Calculations with PBE in CP2K were used to find the biaxial strain in the (111) plane giving AlSb (zinc blende) a band gap of 1.205 eV, within 0.030 eV. The set of settings was fixed in advance at 0, +1, +2 and +3 %, so runs could be made at these values only.

The first run, at +2 %, gave 0.794 eV.

Too low so far. One run alone could not show the direction, and a second was made at +3 %, with 0.610 eV.

A straight line through the last two runs reached the target at about -0.2 %. The nearest setting available, 0 %, gave 1.224 eV.

This was close enough to 1.205 eV, and the search was closed after three runs.